**Biaxial strain in the (001) plane needed to reach a target birefringence in AlP (zinc blende)**

We look for the biaxial strain in the (001) plane at which the birefringence of AlP (zinc blende) equals -0.027, allowing a tolerance of 0.002. The answer comes from calculations with PBE in Quantum ESPRESSO 7.5. Calculations are available only at the following settings: 0, +0.75, +1.5 and +2.25 %.

At 0 %, the starting point, the result is 0.000. The search began at one boundary of the settings, where the value proved too high. Moving to the only side left, it tries +0.75 % and finds -0.014.

A linear estimate from the last two results puts the target near +1.45 %. We run the closest available setting, +1.5 %, and obtain -0.028. This meets the target within the tolerance, and the search stops after three runs.